Selection by longitudinal speed of sound within a set of crystals that contain fluorine

Among 14 crystals that contain fluorine, the crystal with a longitudinal speed of sound of 3.720 km/s, within 0.100 km/s, was searched for by calculating candidates individually with PBEsol in GPAW.

Prior calculations have established the volume per atom of all the candidates, and we summarise them as follows.

```
candidate         structure  volume per atom (Å³)
MgCdF4                 Cmmm                 13.08
Rb2MnF6               Fm-3m                 16.84
CsRbSnF6               P3m1                 18.05
K2GeF6                P-3m1                 14.18
K2NaInF6              Fm-3m                 15.76
In2SnF6               Fm-3m                 17.55
Ba2HF3                  R3m                 19.63
K2NaAlF6              Fm-3m                 13.44
MgF2                 rutile                 11.00
MgAgF3     cubic perovskite                 12.04
CaHgF4               P4/mmm                 13.82
CsGeI2F              P4/mmm                 32.29
CsCdF3     cubic perovskite                 17.71
Cs2CuBiF6            P4/mmm                 19.87
```

Earlier data for crystals that contain fluorine suggest that the volume per atom and the longitudinal speed of sound vary in opposite directions: where the volume per atom is larger, the longitudinal speed of sound is mostly lower. The choice of candidates followed this pattern.

The initial candidate was K2NaAlF6, whose longitudinal speed of sound came out at 5.490 km/s. The result lies above the target. The next candidate, Cs2CuBiF6, has a larger volume per atom (19.87 Å³) and gave 3.063 km/s. Linear estimation from the two most recent results points to a volume per atom of about 18.13 Å³. Among the remaining crystals, CsRbSnF6, with 18.05 Å³, is closest and gave 2.921 km/s. Against expectation, CsRbSnF6 took the value further from the target. The volume per atom therefore does not determine the outcome on its own, and the search proceeded. To raise the value, a candidate with a smaller volume per atom was selected. K2GeF6, with 14.18 Å³, gave 3.677 km/s. This crystal thus satisfies the target of 3.720 km/s and concludes the search.